To find the share of Hf replaced by Ti at which HfN (rock salt) has a density of 5.2 g/cm³ (within 0.4 g/cm³), calculations were run with PBEsol using VASP. Within this data set, results can only be looked up at 0, 33.3, 66.7 and 100 %.

Starting at 66.7 %, the calculation gives 8.7 g/cm³.

That is too high, but one result alone does not tell which way to move. So the next run is at 100 %, which gives 5.5 g/cm³.

Since this falls within the tolerance, the search is complete.